Crystals of space group Pm that contain selenium: which one has the wanted mean nearest-neighbour distance

The question is which of 13 crystals of space group Pm that contain selenium has a mean nearest-neighbour distance of 2.59 Å, within 0.02 Å. The mean nearest-neighbour distance is calculated with PBE+D3(BJ) in VASP 6.6.1, one candidate at a time. The table below gives the known mean atomic mass of every candidate.

| candidate | mean atomic mass (u) |
|---|---|
| AlGaAg2Se2O2 | 62.80 |
| Bi2Sb2Se5S | 108.84 |
| Bi2Sb2Te5Se | 137.85 |
| Ta4Se5S3 | 101.24 |
| NbW3Te4Se2S2 | 114.74 |
| TiSnTe2Se2 | 96.62 |
| TaInSe2S2 | 86.31 |
| Bi2Sb6Te6Se5S | 117.05 |
| NbW3Se6S2 | 98.53 |
| Ti2V2SeS7 | 41.75 |
| NbMo3Te3Se2S3 | 84.81 |
| ReTeSe | 130.93 |
| In4TeSe2S | 97.11 |

Among crystals of space group Pm that contain selenium, a higher mean atomic mass usually goes with a larger mean nearest-neighbour distance. The search uses this to pick the next candidate.

For NbW3Se6S2, the first candidate, the mean nearest-neighbour distance is 2.50 Å.

This is too low. So a crystal with a higher mean atomic mass is next: NbW3Te4Se2S2, with 114.74 u. It gives 2.55 Å.

The linear estimate for the mean atomic mass is about 127.71 u. Of the remaining crystals, ReTeSe is closest, at 130.93 u. The value is 2.58 Å.

This crystal is the one that was searched for.